This search looks for the biaxial strain in the (110) plane that brings the density of states near the Fermi level of Pd (fcc) to 1.92 states/eV per atom within 0.01 states/eV per atom. All runs use PBEsol in VASP. Only the settings -3, -2, -1 and 0 % were available for the runs.

The first run, at 0 %, gives 2.14 states/eV per atom.
A value above the target came from the very first run, which used an extreme setting. Only the settings on the opposite side are left, and -2 % is tried next, giving 2.03 states/eV per atom.
That step was in the right direction yet too small. Going further, to -3 %, gives 1.92 states/eV per atom.
Here the target of 1.92 states/eV per atom is met within the tolerance, after three runs in total.

For reference, each run described above appears in the following table, in order of execution.

| strain (%) | DOS within 0.2 eV of the Fermi level (states/eV per atom) |
|---|---|
| 0 | 2.14 |
| -2 | 2.03 |
| -3 | 1.92 |